Screening crystals of space group Fddd by formation energy

The target was a formation energy of −0.49 eV/atom, within 0.09 eV/atom, among 15 crystals of space group Fddd. Calculations used PBE+U in VASP, one candidate at a time.

Each candidate's mean atomic mass was available in advance and is tabulated here.

```
candidate,mean atomic mass (u)
CaMn2As2O10,30.65
CaCr2As2O10,30.26
KEuSb3,111.27
Ca2VTl3O6,70.02
V2HgPt2O8,63.13
Ca2VAg3O6,45.89
Mn2Ag4O5,56.49
NaCrAgO3,38.48
GdIn6Au4,148.55
CdCo2As2O8,39.09
Mn2CdO4,40.90
EuOs2B2,110.81
Mn3AgF10,33.05
Ni2Cu2O3,41.78
SrMn2P2O10,27.96
```

The search drew on earlier results for crystals of space group Fddd, in which a higher mean atomic mass mostly coincided with a higher formation energy. For CdCo2As2O8, the first candidate, the result was −1.54 eV/atom. Below target, so the search moved to a higher mean atomic mass: Ca2VTl3O6 (70.02 u) gave −2.08 eV/atom. Against expectation, Ca2VTl3O6 moved the result away from the target, showing that the mean atomic mass did not account for everything. The search continued. Since the value fell short of the target, KEuSb3 was chosen for its higher mean atomic mass of 111.27 u. Its result was −0.54 eV/atom. This crystal met the target, so the search stopped here.